### Dependence of the volume per atom of Ni3Sn2Sb2 (C2/m) on biaxial strain in the (100) plane

Calculations with UPET at the PET-OMAD-S level are used to find the biaxial strain in the (100) plane at which Ni3Sn2Sb2 (C2/m) has a volume per atom of 18.10 Å³ ± 0.03 Å³. Calculations are available only at -2, -1, 0, +1 and +2 %.

The search starts at 0 %, which gives 17.75 Å³.

The current value is too low. Since stretching a crystal usually gives it more volume, the next setting is +2 %, which gives 18.09 Å³.

The result matches 18.10 Å³ within the tolerance. The search ends after two runs.